Choosing share of Cl replaced by I to set the lattice parameter a of Cs2HgPdCl6 (I4/mmm)

Question: what share of Cl replaced by I gives Cs2HgPdCl6 (I4/mmm) a lattice parameter a of 8.200 Å, within 0.060 Å? The runs below use SevenNet-0 as implemented in SevenNet 0.13.0. Runs are available at 0, 16.7, 50, 83.3 and 100 % and at no other settings.

At 50 %, the result is 8.058 Å. This is too low. A single run does not tell me the direction, so I add a run at 100 % and get 8.567 Å. With the target between the values at 50 % and 100 %, I choose 83.3 % next. The result is 8.370 Å. I stop here without a hit. The target, 8.200 Å, falls between the results for the adjacent settings 50 % and 83.3 %, and neither result is close enough. I record 50 % as the closest, with 8.058 Å, and a linear estimate of about 65 % for the point where 8.200 Å would be reached.